Which of the 17 crystals of space group Pm that contain carbon has a lattice parameter b of 4.07 Å, to within 0.05 Å? Calculations with GFN1-xTB in tblite 0.8.0 answer this, taking one candidate at a time.

The mean atomic mass of each candidate, known beforehand, is given in the table.

| candidate | mean atomic mass (u) |
|---|---|
| SiGe10Sn4C | 78 |
| Si8GeSnC10 | 27 |
| TaSi5C6 | 33 |
| HfTi5C3N3 | 41 |
| Si4SnC3 | 33 |
| HfSi4CN8 | 30 |
| Ge5Sn2C | 77 |
| Ge6SnC | 71 |
| Si3GeC4 | 26 |
| Si5Sn2C | 49 |
| Si7SnC8 | 26 |
| TaSi8SnC10 | 32 |
| Si3Ge2PbC2 | 58 |
| HfSi5C6 | 33 |
| Si5SnC6 | 28 |
| Ge8Sn3C | 79 |
| Si4Ge3C | 43 |

Earlier results for crystals of space group Pm that contain carbon show that those with a higher mean atomic mass mostly have a larger lattice parameter b. This guides the choice of the next candidate.

Run 1: Si7SnC8, 3.17 Å.

Since the value lies below the target, Si3Ge2PbC2 is chosen for its higher mean atomic mass of 58 u. It yields 3.69 Å.

The value is below the target, which calls for a higher mean atomic mass. Ge5Sn2C, at 77 u, gives 4.06 Å.

With this result the crystal matches the target of 4.07 Å within the tolerance, and the search stops.